## Biaxial strain in the (11-20) plane required for a target band gap in NbInC2 (P6_3mc)

At which biaxial strain in the (11-20) plane does the band gap of NbInC2 (P6_3mc) come to 0.41 eV, within 0.01 eV? Calculations with vdW-DF-C09 in SIESTA 5.4.2 are used to answer this. Before the present calculations, each structure was relaxed with PBEsol. No runs can be made at settings other than -1.2, 0, +1.2 and +2.4 %.

A first run at 0 % yields 0.37 eV. Too low so far. To find out which way to go, a second run is made at -1.2 %, with the result 0.29 eV. Reversing direction, the next run is at +1.2 % and yields 0.41 eV. This is within the tolerance, and the search ends here.